The task is to find the biaxial strain in the (001) plane at which TiO2 (P4_2/mnm) has a density of 4.013 g/cm³, within 0.010 g/cm³. The calculations are carried out with PBE in CP2K 2026.2. The runs are restricted to -1.2, 0, +1.2 and +2.4 %, and no other settings can be used.

The first calculation is made at 0 % and gives 4.148 g/cm³. At this stage the value is too high. We know that stretching a crystal usually lowers its density, so we move to +1.2 % and obtain 4.079 g/cm³. A linear estimate from the last two runs puts the target at about +2.3 %. The nearest setting we can use is +2.4 %, giving 4.009 g/cm³. As this falls within the tolerance, we stop the search, having made three runs in total.